Strain along [11-20] under uniaxial stress required for a target volume per atom in Al2GaInO6 (R3)

For Al2GaInO6 (R3), runs with MACE-MPA-0 in MACE 0.3.16 were used to locate the strain along [11-20] under uniaxial stress that gives a volume per atom of 10.037 Å³ ± 0.010 Å³. Calculations are available only at the following settings: -3, -1.5, 0, +1.5 and +3 %.

The search begins at 0 %, where the result is 9.973 Å³. As stretching a crystal usually gives it more volume, and the value obtained so far was too low, the search continued with +1.5 %. The result was 10.036 Å³. With this result the target of 10.037 Å³ is met within the tolerance, and the search ends.